At which pressure does PbF4 (I4/mmm) have a refractive index of 1.811, within 0.006? Calculations with PBE+D3(BJ) in VASP provide the answer. Runs exist for 0, 2, 4 and 8 GPa and for no other settings, so the question has to be answered on this grid.

A first calculation at 0 GPa yields 1.736. Since the first run, made at the end of the range, gave a value that was too low, every setting that could raise it lies on the same side. We take 2 GPa next and find 1.773. Drawing a straight line through the last two results, we expect the target near 4.1 GPa. We run the closest available setting, 4 GPa, and obtain 1.794. The change was in the right direction, yet too small. Going further, to 8 GPa, gives 1.822. The search therefore ends without a setting that reaches the target within the tolerance. The results for 4 GPa and 8 GPa, which sit next to each other in the range, bracket the target of 1.811, but both lie outside the tolerance. The best we can report is 8 GPa, with 1.822, and a linear interpolation places the target at roughly 6.4 GPa.